For LuYTa2O8 (P2), the pressure is sought that yields a density of 8.880 g/cm³, with a tolerance of 0.010 g/cm³. Answers are obtained from MACE-MPA-0+D3(BJ) calculations carried out with MACE 0.3.16. The set of settings at which runs were possible comprises 0, 1.5, 3 and 4.5 GPa and no others.

At 0 GPa, the first result is 8.608 g/cm³.

The current value is too low. As pressure raises the density, the appropriate next setting is 1.5 GPa, for which the calculation returned 8.705 g/cm³.

A linear estimate from the last two runs gives about 4.2 GPa. The nearest setting that can be used is 4.5 GPa, yielding 8.877 g/cm³.

This falls within the tolerance, and the search is accordingly concluded.